# Which of the crystals of space group Imm2 has the wanted formation energy

The question is which of 12 crystals of space group Imm2 has a formation energy of -1.58 eV/atom, within 0.10 eV/atom. We calculate the formation energy one candidate at a time, with PBE in Quantum ESPRESSO. The mean atomic mass is already known for each candidate, as listed below.

```
candidate   mean atomic mass (u)
Sc2AlIn2N5                  41.7
ZrHfNb2VN5                  57.7
AlGa2As2N                   55.0
Ga7Sb4P3                    76.3
SiSn8C                      99.0
ZrTiPb2O6                   64.9
ZrHfNbN3                    67.4
Al7Sb4P3                    54.9
Hf3Ti                      145.8
LuScTa2O8                   59.2
Y2Sc4AlN7                   34.5
SrAl2In2                    74.2
```

We are guided by earlier results for crystals of space group Imm2, in which those with a higher mean atomic mass mostly show a higher formation energy.

First we calculate Al7Sb4P3 and obtain -0.31 eV/atom. Since the value is too high, we pick a candidate with a lower mean atomic mass. That is Y2Sc4AlN7, at 34.5 u, which yields -1.63 eV/atom. This is the crystal we were looking for, and the search ends here.